Matching a wanted density within crystals that contain nickel

The task is to find, among 10 crystals that contain nickel, a crystal with a density of 6.406 g/cm³ to within 0.200 g/cm³. Each candidate is calculated in turn with PET-OMat-S in UPET.

The mean atomic mass is already known for every candidate and is listed in the table below.

\begin{tabular}{lrr}
\hline
candidate & structure & mean atomic mass (u) \\
\hline
FeNi2Sb & Heusler & 73.75 \\
Fe5Co6NiPt2 & P4mm & 77.26 \\
Fe3CoNi4B4 & Amm2 & 42.04 \\
CoNi3Si8 & Pmmm & 38.31 \\
Co4NiRh & Cm & 66.22 \\
CoNi3Cu8Ag4 & P3m1 & 73.43 \\
Li2HfNiS4 & P2/m & 47.41 \\
Hf2CoNi2Si4 & Imm2 & 71.74 \\
Al3CoNiAg & P3m1 & 51.07 \\
Ni2PdPt & Pmmm & 104.72 \\
\hline
\end{tabular}

Since earlier results for crystals that contain nickel show a higher mean atomic mass mostly accompanying a higher density, the search among them relied on this tendency.

The search starts with Ni2PdPt, for which the density is 13.121 g/cm³.

Since the result lies above the target, we turn to a crystal with a lower mean atomic mass, namely Al3CoNiAg (51.07 u), which yields 6.353 g/cm³.

This crystal therefore meets the target of 6.406 g/cm³, which completes the search after two runs.